The aim of this search is to find the pressure at which the density of GaInN2 (P3m1) reaches 6.95 g/cm³, within 0.02 g/cm³. The question is answered with PBEsol calculations in Quantum ESPRESSO. The calculations are possible at the settings 0, 3, 6 and 9 GPa and at no others.

The first calculation, at 0 GPa, gives 6.61 g/cm³. Pressure raises the density, as is known from physics. With the current value too low, this fixes the side on which the next setting lies, and 3 GPa was therefore run. Its result was 6.73 g/cm³. Drawing a straight line through the last two runs places the target near 8.5 GPa. The closest setting that can be used is 9 GPa, and there the result is 6.96 g/cm³. The value now agrees with the target of 6.95 g/cm³ within the tolerance, and the search is complete after three runs.